### Adjusting pressure to reach a chosen lattice parameter a in B6P (R-3m)

Goal for B6P (R-3m): find the pressure that gives a lattice parameter a of 5.988 Å, to within 0.007 Å. Runs are done in UPET at the PET-MAD-S 1.6 level. Runs can be done only at 0, 5, 10 and 15 GPa.

At 5 GPa the result is 5.938 Å. Pressure usually shortens the lattice parameters. With the value too low, that points to 0 GPa as the next setting. Result: 5.987 Å. Close enough to 5.988 Å. Stopped after two runs.